Tuning the density of MgO (rock salt) by share of Mg replaced by Cd

This study addressed the share of Mg replaced by Cd required for a density of 7.13 g/cm³ in MgO (rock salt), within 0.20 g/cm³. The density was calculated with r2SCAN using VASP. Only the settings 0, 25, 50, 75 and 100 % were available for the calculations.

The search began at 25 %, which gave 4.88 g/cm³.

The first value was too low. To find the direction of change, a run at 50 % was added, yielding 6.02 g/cm³.

Drawing a straight line through the last two points gave an estimate of about 74 %. The nearest available setting was 75 %, which gave 7.08 g/cm³.

With this value within the tolerance, the search ended.